Candidates among crystals that contain carbon for a wanted minimum direct gap

I looked for a minimum direct gap of 1.08 eV, within 0.05 eV, among 10 crystals that contain carbon. Each candidate was calculated in turn, using PBE in CP2K 2026.2. I didn't relax the structures with the method used here. They had been relaxed with PBEsol beforehand.

Each candidate's mean atomic mass was already available:

```
candidate    structure  mean atomic mass (u)
HfC                R3m                 95.25
HfSiC2          P6_3mc                 57.65
TaGaC2          P6_3mc                 68.67
Sn2CN4            Aea2                 43.64
GeSe4C            C2/m                 66.75
Si5PbC6           P3m1                 34.97
VGaC2           P6_3mc                 36.17
NbGaC2          P6_3mc                 46.66
TiSiC2             R3m                 24.99
SiC        zinc blende                 20.05
```

Earlier results for crystals that contain carbon show that those with a higher mean atomic mass mostly have a smaller minimum direct gap. I used that to pick the next candidate.

The first run was for HfC. It gave a minimum direct gap of 0.73 eV.

That falls short. A crystal with a lower mean atomic mass should help, so I ran GeSe4C, whose mean atomic mass is 66.75 u. It gave 0.65 eV.

GeSe4C went the wrong way, despite the rule of thumb. Mean atomic mass clearly isn't the whole story. The search continued. To bring the value up, I chose HfSiC2, with a lower mean atomic mass of 57.65 u, and it gave 1.11 eV.

That matches 1.08 eV within the tolerance. This is the one. It took three runs.